At which biaxial strain in the (0001) plane does the volume per atom of NbSn2Se3S3 (P3m1) come to 21.0 Å³, within 0.1 Å³? Calculations with PBE+D3(BJ) in GPAW answer this. Only the settings -4.5, -3, -1.5 and 0 % are available for this search.

The first run, at 0 %, gives 22.3 Å³.
So far the result is too high, and stretching a crystal usually gives it more volume. The next run therefore uses -1.5 % and yields 21.8 Å³.
A straight line through the last two runs reaches the target at about -3.9 %. The nearest available setting is -4.5 %, and it gives 21.0 Å³.
The value falls within the tolerance of the target, which ends the search.